Which of 10 sheets that contain sulfur comes to a density of states near the Fermi level of 0.31 states/eV per atom, within 0.02 states/eV per atom, was determined through successive rev-vdW-DF2 calculations in VASP, one candidate per run. Earlier calculations give the mean nearest-neighbour distance for each candidate, as shown below.

```
candidate	form	mean nearest-neighbour distance (Å)
NiPtS2	2 layers	2.247
MoSn2S6	2 layers	2.467
TaMoSe2S2	2 layers	2.474
NbW3SeS7	single layer	2.428
TiMnS2Br2	2 layers	2.462
VSnSe2S2	single layer	2.449
HfSnTe2S2	single layer	2.668
Cd2Sn2TeS3	single layer	2.698
HfTaTe2S2	2 layers	2.600
HfTaSe2S2	single layer	2.532
```

The choice was guided by earlier results for sheets that contain sulfur, in which a larger mean nearest-neighbour distance usually accompanied a lower density of states near the Fermi level.

Starting with MoSn2S6, the calculation gives a density of states near the Fermi level of 0.26 states/eV per atom. The result lies below the target, and the search moves to a smaller mean nearest-neighbour distance. For NbW3SeS7 (2.428 Å) the calculation yields 0.32 states/eV per atom. Its result meets the target of 0.31 states/eV per atom within the tolerance, which identifies it as the crystal sought.